Out of 8 crystals that contain hydrogen, which has an effective electron mass of 0.243 mₑ, within 0.020 mₑ? I computed candidates one after another with PBE in VASP.

Earlier calculations give the band gap of each candidate:

| candidate | band gap (eV) |
|---|---|
| TaHO3 (R-3) | 2.788 |
| Na3PH6O7 (R3) | 4.575 |
| CsTlHBr (P4mm) | 1.819 |
| Na5Sb5P6H2 (Cm) | 0.431 |
| Li2AgH3 (C2/m) | 0.944 |
| MgZnH3F (Cm) | 1.841 |
| KLiTe2H2 (Pm) | 2.306 |
| Rb2KScH6 (Fm-3m) | 2.950 |

Earlier results for crystals that contain hydrogen show that a larger band gap mostly goes with a larger effective electron mass, which guides the choice here.

I started with Rb2KScH6. Its effective electron mass comes out as 0.819 mₑ. Above the target. A smaller band gap is tried with Li2AgH3 (0.944 eV), which gives 0.128 mₑ. Fell short. Next, CsTlHBr, whose band gap is larger at 1.819 eV, gives 0.387 mₑ. Result: nothing found. To reach 0.243 mₑ, the crystal would need a band gap in the range 0.944 eV to 1.819 eV, judging by the runs so far and the search rule. None of the candidates not yet tried lies there. The closest was Li2AgH3, with 0.128 mₑ.